This section determines the pressure at which the density of Al2Ga3BN6 (Cm) reaches 5.04 g/cm³, within 0.01 g/cm³. The answer is obtained from PBEsol calculations in VASP. The available runs are restricted to the settings 0, 2, 4 and 6 GPa.

Starting at 0 GPa, the calculation returns 4.91 g/cm³. The last value was too low. Because pressure raises the density, the search continued at 2 GPa, where the value is 4.95 g/cm³. From the last two runs, a linear estimate puts the target at approximately 6.5 GPa. The next run is therefore at 6 GPa, the nearest setting available, and gives 5.04 g/cm³. The value is within the tolerance of the target, so the search stops here, after three runs in total.

A record of all runs, in the sequence performed, is given in the table below.

| pressure (GPa) | density (g/cm³) |
|---|---|
| 0 | 4.91 |
| 2 | 4.95 |
| 6 | 5.04 |